# Finding the share of Zn replaced by Mg that sets the band gap of Zn2SeS (P-4m2)

The target is a band gap of 3.783 eV for Zn2SeS (P-4m2), with a tolerance of 0.060 eV. The share of Zn replaced by Mg is varied, and each setting is calculated with PBEsol0 in VASP. The crystal structures were relaxed beforehand with another method, PBEsol. Only the values 0, 25, 50, 75 and 100 % can be sampled in the calculations.

A first run at 100 % yields 4.405 eV. Run one used the outermost setting, and the value came out too high. The remaining settings are all on one side. The search moved to 50 %. This run gave 3.898 eV. The direction was right, but the step was too small. A run further on, at 25 %, gives 3.583 eV. The results for 25 % and 50 % lie on either side of the target of 3.783 eV. These settings are neighbours. Neither is within the tolerance, so no setting fits. The nearest result is 3.898 eV, from 50 %. Between the two, a straight line reaches the target at about 41 %.

For reference, every run is listed below in the order it was made.

| share replaced (%) | band gap (eV) |
|---|---|
| 100 | 4.405 |
| 50 | 3.898 |
| 25 | 3.583 |